Selecting from silver-doped crystals by substitution energy

Which of 12 silver-doped crystals has a substitution energy of 0.983 eV, within 0.060 eV? We calculate the substitution energy candidate by candidate with PBE in VASP 6.6.1.

The table below lists the distance to the site's neighbours of each candidate from earlier calculations.

| candidate | crystal structure | defect | mean distance to neighbours (Å) |
|---|---|---|---|
| Li3Au | Fm-3m | Ag-doped, cell of 32 atoms | 2.77 |
| InPt5P | P4/mmm | Ag-doped, cell of 28 atoms | 2.88 |
| SnSe | rock salt | Ag-doped, cell of 32 atoms | 2.96 |
| Au | fcc | Ag-doped, cell of 27 atoms | 2.93 |
| Fe6PdPt | P4/mmm | Ag-doped, cell of 32 atoms | 2.66 |
| Ni3Pt | Cu3Au type | Ag-doped, cell of 32 atoms | 2.61 |
| LaRu2Si2 | I4/mmm | Ag-doped, cell of 25 atoms | 2.54 |
| SrCu2Sb2 | Cmme | Ag-doped, cell of 30 atoms | 2.84 |
| ZnGeO3 | R-3 | Ag-doped, cell of 40 atoms | 2.18 |
| YNi2Si2 | I4/mmm | Ag-doped, cell of 25 atoms | 2.47 |
| MgCu2 | cubic Laves | Ag-doped, cell of 24 atoms | 2.60 |
| AlRu | CsCl type | Ag-doped, cell of 32 atoms | 2.70 |

Among silver-doped crystals, a larger distance to the site's neighbours has mostly gone together with a lower substitution energy in earlier results, and the search makes use of this.

The search opens with Ag-doped SrCu2Sb2. Its substitution energy is 0.144 eV. The result lies below the target. We move to a smaller distance to the site's neighbours and choose Ag-doped Fe6PdPt (2.66 Å), which yields 1.615 eV. A straight line through the last two results puts the target at a distance to the site's neighbours of about 2.74 Å. Among the remaining candidates Ag-doped Li3Au comes nearest (2.77 Å), and it gives 1.010 eV. This crystal is the one the search looks for, and the search ends after three runs.